Searching among crystals with the antifluorite structure for a given maximum zone-centre phonon frequency without LO shift

Among 9 crystals with the antifluorite structure, one with a maximum zone-centre phonon frequency without LO shift of 186.54 cm⁻¹, within 10.00 cm⁻¹, is sought. Candidates are calculated one at a time with LDA in SIESTA 5.4.2. The mean atomic mass of each candidate is already known:

```json
[
  {"candidate": "Cd2Pt", "mean atomic mass (u)": 140},
  {"candidate": "In2Pd", "mean atomic mass (u)": 112},
  {"candidate": "In2Cd", "mean atomic mass (u)": 114},
  {"candidate": "Pd2Si", "mean atomic mass (u)": 80},
  {"candidate": "Al2Co", "mean atomic mass (u)": 38},
  {"candidate": "Li2O", "mean atomic mass (u)": 10},
  {"candidate": "Pt2Si", "mean atomic mass (u)": 139},
  {"candidate": "Ni2Si", "mean atomic mass (u)": 48},
  {"candidate": "Ga2Pd", "mean atomic mass (u)": 82}
]
```

Among crystals with the antifluorite structure, a higher mean atomic mass mostly goes with lower values of maximum zone-centre phonon frequency without LO shift, according to earlier results. The search uses this.

1. Calculated first, Ni2Si gives 420.44 cm⁻¹.
2. The value is too high, so In2Cd is tried next for its higher mean atomic mass of 114 u. It gives 129.82 cm⁻¹.
3. By a straight line through the last two points, the target lies at a mean atomic mass near 101 u. The closest candidate left, In2Pd at 112 u, yields 158.83 cm⁻¹.
4. That is too low, so a crystal with a lower mean atomic mass comes next: Ga2Pd, with 82 u. It gives 187.30 cm⁻¹.

Being close enough to 186.54 cm⁻¹, this crystal ends the search.